Matching a set bulk modulus within a group of crystals that contain boron

Which of 8 crystals that contain boron has a bulk modulus of 187.22 GPa, within 7.00 GPa? The bulk modulus is calculated with PET-MAD-S 1.6 in UPET, one candidate at a time. Known mean nearest-neighbour distances of the candidates, from earlier calculations:

```
candidate     structure  mean nearest-neighbour distance (Å)
Y2GaBAs4             Pm                               2.3774
AlGa2In2BAs6         Cm                               2.3632
AlIn2B5N8          P3m1                               1.6405
B2PN               P3m1                               1.6961
Al2BAsP2           P3m1                               2.1901
Ga3In3B2N8           Cm                               1.8011
CdSiB4             Pmmm                               2.0159
Ta2VB6             R-3m                               1.9498
```

In earlier results for crystals that contain boron, mean nearest-neighbour distances and bulk moduli mostly move in opposite directions, a larger mean nearest-neighbour distance going with a lower bulk modulus. This guides the choice. Al2BAsP2 comes first and yields 93.30 GPa. Too low, hence Ga3In3B2N8, with mean nearest-neighbour distance 1.8011 Å, which is smaller. It gives 178.45 GPa. A straight line through the last two results puts the target at a mean nearest-neighbour distance of about 1.7610 Å. Nearest among those left is B2PN (1.6961 Å), which gives 224.62 GPa. Result: none found. The results so far and the search rule place the wanted mean nearest-neighbour distance between 1.6961 Å and 1.8011 Å, but no untried candidate lies in that range. Closest: Ga3In3B2N8, with 178.45 GPa.